Target: a lattice parameter b of 5.6827 Å for BaSrZrTiO6 (Pmmm), within 0.0040 Å. Setting: pressure. Method: rigid-ion Morse in LAMMPS. Runs can be done only at 0, 2, 4, 6 and 8 GPa, and at no other settings.

At 0 GPa, the first result is 5.7031 Å. So far the result is too high, and pressure usually shortens the lattice parameters. That points to 4 GPa, and the run there gives 5.6600 Å. A straight line through the last two runs reaches the target at about 1.9 GPa. The nearest available setting is 2 GPa, which gives 5.6809 Å. This is close enough to 5.6827 Å, and the search ends.